**Tuning the density of states near the Fermi level of MnSe (NiAs type) by biaxial strain in the (11-20) plane**

A series of PBE calculations in FLEUR MaX-R8.1 was undertaken to establish the biaxial strain in the (11-20) plane at which the density of states near the Fermi level of MnSe (NiAs type) lies within 0.005 states/eV per atom of 0.693 states/eV per atom. Before the present calculations, PBEsol had been used to relax the crystal structures. It should be noted that results can be obtained only at 0, +1.2, +2.4 and +3.6 %.

The initial run was made at 0 % and produced 0.761 states/eV per atom. The first run used the setting at one end of the range, and its value came out too high. That leaves only the settings on one side, so +2.4 % is tried next. It gives 0.691 states/eV per atom. This lies within the tolerance of the target, and the search is concluded after two runs.